At which pressure does the lattice parameter a of HfTe2 (CdI2 type) reach 3.7048 Å, within 0.0090 Å? Calculations with LDA in Quantum ESPRESSO 7.5 answer this. We can compute results at 0, 2, 4, 6 and 8 GPa, and at no other setting.

First, a run at 2 GPa. It gives 3.7899 Å. The current result is too high. Because pressure usually shortens the lattice parameters, the search turned to 6 GPa, which gave 3.7046 Å. The result lies within the tolerance. No further runs are needed. Between the runs, the value should equal 3.7048 Å at about 5.99 GPa.